Which of 11 films with (001) faces that contain oxygen has an ionisation energy of 5.24 eV (tolerance 0.07 eV)? Candidates are evaluated sequentially with PBE in CP2K. Earlier calculations give the mean nearest-neighbour distance of each candidate:

| candidate | crystal structure | film | mean nearest-neighbour distance (Å) |
|---|---|---|---|
| ZrO2(001) | rutile | 8.1 Å | 2.023 |
| PbCO3(001) | Pnma | 17.1 Å | 1.554 |
| Ti3S2O4(001) | – | 7 Å, S at the surface | 2.019 |
| MgO(001) | rock salt | 6.3 Å | 2.142 |
| LuTaO4(001) | P2/c | 7.9 Å | 1.935 |
| ZnO(001) | rock salt | 6.4 Å | 2.155 |
| ZrTiO4(001) | P2/c | 10.2 Å | 1.933 |
| TiO2(001) | C2/m | 12.5 Å | 1.866 |
| TaNO(001) | P2_1/c | 10.1 Å | 1.960 |
| TiGe2O6(001) | C2 | 17.6 Å | 1.770 |
| HfO2(001) | I4_1/amd | 13.1 Å | 2.057 |

Among films with (001) faces that contain oxygen, previous calculations indicate that those with a larger mean nearest-neighbour distance mostly have a lower ionisation energy, which is used to select the next candidate.

Initial candidate: MgO(001), with 5.04 eV. The result is too low. Next is a crystal with a smaller mean nearest-neighbour distance: ZrO2(001), with 2.023 Å. It gives 5.18 eV. With this result, the crystal matching the target of 5.24 eV is found.